Which of 12 elemental crystals has a Young's modulus of 179 GPa? A deviation of up to 20 GPa is accepted. The Young's modulus is computed with r2SCAN+rVV10 in VASP 6.6.1, for one crystal after another. Each candidate has a volume per atom from earlier calculations. These values are collected in the following table.

```
candidate  structure  volume per atom (Å³)
Pb           diamond                  40.9
C            diamond                   5.6
Al               hcp                  15.9
Rh               fcc                  13.7
Ge           diamond                  22.8
As              R-3m                  21.9
Cu               fcc                  11.4
As             Pm-3m                  19.7
Ta               bcc                  18.0
Co               fcc                  10.7
Sn           diamond                  34.9
Ir               fcc                  14.2
```

Earlier results for elemental crystals show that those with a larger volume per atom mostly have a lower Young's modulus. This guides the choice of candidates.

1. The search starts with As (R-3m). The result is 73 GPa.
2. The value falls short of the target. A crystal with a smaller volume per atom is chosen next: Ta, at 18.0 Å³. It gives 187 GPa.

This crystal is the one that was looked for. The search ends here.